### Finding the share of Sb replaced by Bi that gives Sb (bcc) a chosen lattice parameter a

The question is which share of Sb replaced by Bi brings the lattice parameter a of Sb (bcc) to 3.7249 Å, within 0.0090 Å. Calculations with PBEsol in GPAW answer it. Runs are possible only at 0, 25, 50, 75 and 100 %.

First setting: 50 %. Result: 3.8260 Å. The value is too high, and one run gives no direction. So the next run is at 75 %. It gives 3.8705 Å.

The last step went the wrong way. The next run is at 0 %, on the other side. It gives 3.7271 Å. The value falls inside the tolerance. The search took three runs in all.